This search looks for the biaxial strain in the (001) plane that gives GaIn2S3 (Immm) a strain normal to the plane of 1.170 %, allowing 0.100 %. All runs are done in UPET with PET-OMat-S. Runs are possible only at the following settings: -1.5, -0.75, +0.75 and +1.5 %.

The first run, at +0.75 %, gives -0.658 %. So far the result is too low. It is known that a crystal that is stretched in a plane usually gets thinner across it. The next setting is therefore -1.5 %, and it yields 1.170 %. With this result inside the tolerance of the target, the search is complete.